## Target Fermi velocity of TiH2 (I4/mmm) and the corresponding pressure

A Fermi velocity of 2.77 ×10⁵ m/s, within 0.02 ×10⁵ m/s, was sought for TiH2 (I4/mmm) by varying the pressure. All runs were performed with PBEsol in SIESTA. Calculations can be performed only at the following settings: 0, 2.5, 5 and 7.5 GPa.

The first run, at 2.5 GPa, gave 2.63 ×10⁵ m/s. As the value was too low and the direction of change was not yet known, a second run was made at 7.5 GPa. It gave 2.88 ×10⁵ m/s.

A linear estimate from the last two runs places the target near 5.3 GPa. The run was made at 5 GPa, the closest setting available, and gave 2.76 ×10⁵ m/s. The target is thus reached at 5 GPa, with 2.76 ×10⁵ m/s.